One at a time, 8 single layers are calculated with LAK in VASP until one shows an electron affinity of 3.83 eV, within 0.09 eV. All structures had first been relaxed with PBE. The band gap of each candidate is known from earlier calculations and is listed below.

| candidate | band gap (eV) |
|---|---|
| AlB3N4 | 4.4 |
| Bi2Sb2Te3Se3 | 0.8 |
| TiSnS4 | 0.7 |
| BiI3 | 3.0 |
| Zr2Se3S | 1.0 |
| HfSnS4 | 1.0 |
| ZrSnS4 | 0.9 |
| SbI3 | 2.5 |

Since earlier results for single layers show a larger band gap mostly going with a smaller electron affinity, the candidates are chosen accordingly.

1. Calculated first, Zr2Se3S gives 5.13 eV.
2. That is too high, so a crystal with a larger band gap comes next: SbI3, whose band gap is 2.5 eV. It gives 3.84 eV.

Since this is within the tolerance of the target value, this crystal is the one that was looked for, found after two runs.